We seek the strain along [001] under uniaxial stress at which Si7Ge (Amm2) has a minimum direct gap of 0.469 eV, to within 0.005 eV. The minimum direct gap is calculated with PBEsol using GPAW 26.7.0. Consider only -0.5, 0, +0.5 and +1 %, since runs at any other setting are not possible here.

The first run, at +0.5 %, gives 0.546 eV.
The result exceeds the target. With only one run the direction is unknown, so we calculate at +1 % as well and obtain 0.564 eV.
We reverse direction and calculate at 0 %, obtaining 0.527 eV.
The value moved toward the target but did not reach it, so we continue to −0.5 %. The result is 0.472 eV.
The result is within the tolerance of the target value, so no further run is needed. The search took four runs.

The runs described above are listed below in the order in which they were made.

| strain (%) | minimum direct gap (eV) |
|---|---|
| 0.5 | 0.546 |
| 1 | 0.564 |
| 0 | 0.527 |
| −0.5 | 0.472 |